Matching a prescribed formation energy within a set of crystals of three elements

Among 14 crystals of three elements, the aim is to find one with a formation energy of -2.61 eV/atom, within 0.10 eV/atom, calculating one candidate at a time with PBE+U in VASP 6.6.1. Each candidate's mean atomic mass is known in advance, as the following table shows.

```
candidate            mean atomic mass (u)
ZrFe2O5 (Cmcm)                       35.4
Gd3Ni2Au (Pnma)                     131.0
K4Fe2O5 (P2_1/c)                     31.6
Gd3FeSi3 (C2/m)                      87.4
Cs2Ni2O3 (P2_1/c)                    61.6
Fe4O3F5 (Cmcm)                       30.5
Gd2Ag3Ru (P6_3/mmc)                 123.2
Ca2Mn3O8 (C2/m)                      28.7
CaV2F8 (I4/mmm)                      26.7
SrCo6O8 (I4/mmm)                     37.9
Co4OF6 (Ccce)                        33.2
V2Cu5O6 (P1)                         39.7
V2Tl4O7 (P-3m1)                      79.3
K3VF7 (P4/mbm)                       27.4
```

As earlier results for crystals of three elements show, those with a higher mean atomic mass tend to have a higher formation energy, which serves as a guide in choosing candidates.

First, K4Fe2O5 is calculated, giving a formation energy of -1.73 eV/atom.

With the value too high, CaV2F8 follows, having a lower mean atomic mass of 26.7 u. It gives -3.39 eV/atom.

The result is too low, so the next candidate should have a higher mean atomic mass: Fe4O3F5, at 30.5 u, which gives -2.21 eV/atom.

Next comes K3VF7, chosen for its lower mean atomic mass of 27.4 u because the last result was too high, and it yields -3.12 eV/atom.

Next comes Ca2Mn3O8, chosen for its higher mean atomic mass of 28.7 u because the last result was too low, and it yields -2.43 eV/atom.

After five runs, the search ends without a match. Going by the results so far and the rule that guided the search, the wanted crystal should have a mean atomic mass between 27.4 u and 28.7 u, yet none of the untried candidates falls in that range. The closest result was that of Ca2Mn3O8, with -2.43 eV/atom.